Let us find the strain along [11-20] under uniaxial stress at which LiGaO2 (R-3m) reaches a density of 5.096 g/cm³, to within 0.005 g/cm³. We try settings one at a time, calculating each with MACE at the MACE-MPA-0+D3(BJ) level. Keep in mind that results can be obtained for -1.2, 0, +1.2 and +2.4 % only, so those are the settings we can check.

Run one is at 0 % and yields 5.132 g/cm³. The current value is too high, and stretching a crystal usually lowers its density. Both together point to +2.4 % as the next setting. Running it gives 5.065 g/cm³. The last two runs define a straight line that meets the target at around +1.3 %. At +1.2 %, the closest setting, we get 5.099 g/cm³. So +1.2 % is our answer, with 5.099 g/cm³. We reached it in three runs.